# Crystals of three elements screened for volume per atom

The question is which of 9 crystals of three elements has a volume per atom of 18.21 Å³, within 0.80 Å³. I calculated the volume per atom for one candidate at a time, with r2SCAN in GPAW.

The mean atomic mass is already known for each candidate. Here it is:

```
candidate         structure  mean atomic mass (u)
CaHfO3     cubic perovskite                 53.31
LaOs4As12              Im-3                105.82
GaInAs2                Aem2                 83.60
Cd2TeS                   Cm                 96.12
CdAl2O4              spinel                 32.91
MgCN2                  R-3m                 16.08
LiPd2Sn             Heusler                 84.62
CdPbTe2              I4/mcm                143.70
Al2CdTe4                I-4                 96.68
```

Among crystals of three elements, a higher mean atomic mass mostly goes with a larger volume per atom. That is what earlier results show. It guided my choice here.

I started with MgCN2, which gives 10.85 Å³. This falls short. CaHfO3 has a higher mean atomic mass, 53.31 u, so I tried it next. It gives 13.64 Å³. From the last two runs, a linear estimate gives a mean atomic mass of roughly 114.29 u. LaOs4As12 has 105.82 u, the nearest of those left. The result is 18.49 Å³. So this is the crystal that meets 18.21 Å³.